## Finding the biaxial strain in the (0001) plane that gives LaYAl2O6 (R32) a chosen in-plane stress

Which biaxial strain in the (0001) plane gives LaYAl2O6 (R32) an in-plane stress of 8.2 GPa, within 1.0 GPa? To find out, we calculate the in-plane stress with PBEsol in ABINIT at several settings. Only the settings -2.4, -1.2, +1.2 and +2.4 % are open to calculation, and no values in between can be tried.

Starting at +1.2 %, we find 5.4 GPa. So far the value is too low. Physics gives a clear hint here: more stretching needs more tensile stress. Following that hint, we move to +2.4 % and obtain 10.4 GPa. Here the search cannot succeed. The target of 8.2 GPa falls between the results for the adjacent settings +1.2 % and +2.4 %, and neither is within the tolerance. The nearer result belongs to +2.4 % and is 10.4 GPa. A straight-line estimate puts the target at about +1.9 %.